In search of the right strain along [111] under uniaxial stress: the volume per atom of VAg3 (Cu3Au type)

Calculations with MACE-MPA-0, performed in MACE, are used to locate the strain along [111] under uniaxial stress at which VAg3 (Cu3Au type) has a volume per atom of 17.75 Å³, within 0.01 Å³. Calculations are available only at the following settings: -1, -0.5, 0, +0.5 and +1 %.

An initial run is made at 0 %, and it gives 17.67 Å³. It is well established that stretching a crystal usually gives it more volume. As the current result was too low, the setting +0.5 % was the sensible next choice, and it returned 17.71 Å³. The two latest results, joined by a straight line, suggest about +1.00 %. At +1 %, the closest available value, the calculation gives 17.75 Å³. The value is acceptably close to 17.75 Å³, and no further runs are required.

For reference, all of the runs discussed so far are collected in the following table, in the sequence in which they were made.

```
strain (%)	volume per atom (Å³)
0	17.67
0.5	17.71
1	17.75
```